Which of 11 films with (11-20) faces that contain oxygen has an ionisation energy of 5.89 eV, within 0.08 eV? The ionisation energy is determined for one candidate at a time with VASP using r2SCAN. Earlier calculations provide the band gap for every candidate, as summarised below.

```
candidate,crystal structure,film,band gap (eV)
MgZnO2(11-20),P3m1,4.9 Å,2.7
Cs2O(11-20),R-3m,18.6 Å,1.1
YAlO3(11-20),R-3c,5.3 Å,4.6
GaAgO2(11-20),R-3m,6.0 Å,1.2
LaAlO3(11-20),R-3c,8.0 Å,4.3
CdO(11-20),wurtzite,7.3 Å,1.0
CdGeO3(11-20),R-3c,7.9 Å,1.5
PbSbAsO6(11-20),P312,10.4 Å,3.1
GaCuO2(11-20),R-3m,7.4 Å,0.9
LuYO3(11-20),P3m1,3.6 Å,3.2
NaCNO(11-20),R3m,6.9 Å,5.2
```

Since earlier results for films with (11-20) faces that contain oxygen show that those with a larger band gap mostly have a higher ionisation energy, the band gap of each candidate offered a guide to where its ionisation energy would lie.

Beginning with GaCuO2(11-20), one obtains an ionisation energy of 4.71 eV. As the result falls short of the target, the search turns to a crystal with a larger band gap, namely MgZnO2(11-20) (2.7 eV), and obtains 5.86 eV. This crystal is therefore the one that was sought, and the search ended there.